# Candidates with a given formation energy from crystals that contain indium

For 12 crystals that contain indium, the question is which one has a formation energy of -1.760 eV/atom, give or take 0.060 eV/atom. The formation energy of each candidate is calculated in turn with LDA in VASP 6.6.1.

Each candidate's mean nearest-neighbour distance comes from earlier calculations and is shown in the following table.

```
candidate      structure  mean nearest-neighbour distance (Å)
ScIn3N4               Cm                               2.1088
YSc2AlGaIn3N8         Cm                               2.1980
SrMg2InGe           I4mm                               2.8378
Ga5InBi3As3         P3m1                               2.5502
Ga2InAs3            Imm2                               2.4554
Al3InC3            P-6m2                               2.0048
InAg2Sb             Pmm2                               2.8661
InHO2               Pnnm                               1.4513
Y2InN3             P-3m1                               2.3714
ScInN2                Cm                               2.0957
In3Ge              Fm-3m                               3.1083
AlInAsP               Pm                               2.4307
```

Within crystals that contain indium, earlier results point to a higher formation energy for those with a larger mean nearest-neighbour distance, in most cases. This serves as a guide in the search.

1. Starting with SrMg2InGe, the calculation gives -0.450 eV/atom.
2. With the result too high, Al3InC3 follows, having a smaller mean nearest-neighbour distance of 2.0048 Å. It gives 0.314 eV/atom.
3. This does not fit the rule of thumb: the result for Al3InC3 is further from the target, showing that mean nearest-neighbour distance alone does not settle it. The search continues. Since the value is above the target, a candidate with a smaller mean nearest-neighbour distance is chosen: InHO2, at 1.4513 Å. Its result is -1.763 eV/atom.

This crystal is the one that was looked for, found after three runs.